For MgZn2O3 (Cm) we search for the strain along [010] under uniaxial stress that gives a uniaxial stress of -2.6 GPa within 0.2 GPa. Each run is a PBE calculation in VASP 6.6.1. Only -2, -1, +1 and +2 % are available as settings for a run.

We start at -1 % and get -1.2 GPa.

The current result is too high. It helps to recall that more stretching needs more tensile stress. Following that, we moved to -2 %, with a result of -2.5 GPa.

That is within the tolerance, so the search ends here.